The question for In2Au (antifluorite) is which share of In replaced by Pd puts its mean nearest-neighbour distance at 2.6512 Å, allowing 0.0040 Å either way. We find out with rSCAN calculations in VASP. Only the settings 0, 12.5, 50, 87.5 and 100 % were available for the calculations.

Our first run is at 87.5 %, and it comes out at 2.6606 Å. Since the value is too high and one run leaves the direction open, we add a run at 12.5 %, giving 2.8139 Å. The last change took us further from the target, so 100 %, on the other side, comes next. It gives 2.6500 Å. That is close enough to the target of 2.6512 Å, and the search stops after three runs.

The runs discussed so far are summarised below in the order in which they were performed.

```json
[
  {"share replaced (%)": 87.5, "mean nearest-neighbour distance (Å)": 2.6606},
  {"share replaced (%)": 12.5, "mean nearest-neighbour distance (Å)": 2.8139},
  {"share replaced (%)": 100, "mean nearest-neighbour distance (Å)": 2.6500}
]
```